## Among crystals of space group P-4m2, a crystal with a given minimum direct gap

Among 10 crystals of space group P-4m2, the aim is to find one with a minimum direct gap of 3.410 eV, within 0.100 eV, by calculating the minimum direct gap with rSCAN in GPAW for one candidate after another.

For each candidate, earlier calculations give the mean nearest-neighbour distance shown in the table.

\begin{tabular}{lr}
\hline
candidate & mean nearest-neighbour distance (Å) \\
\hline
Al2AsP & 2.40 \\
HgCdSe2 & 2.66 \\
Be2SeS & 2.15 \\
ScTaO4 & 2.01 \\
GaBP2 & 2.12 \\
B2SbP & 2.07 \\
In2AsP & 2.58 \\
Ga2AsP & 2.40 \\
GaAlAs2 & 2.46 \\
Cd2TeSe & 2.71 \\
\hline
\end{tabular}

The choice is guided by earlier results for crystals of space group P-4m2: in these, a larger mean nearest-neighbour distance mostly comes with a smaller minimum direct gap.

First comes Cd2TeSe, with a minimum direct gap of 0.885 eV.

With the result below the target, GaBP2 is chosen for its smaller mean nearest-neighbour distance of 2.12 Å. It gives 0.970 eV.

Next, because the value is too low, comes ScTaO4, whose mean nearest-neighbour distance of 2.01 Å is smaller. Its result is 3.423 eV.

Since this is within the tolerance of the target value, this crystal is the one that was looked for, found after three runs.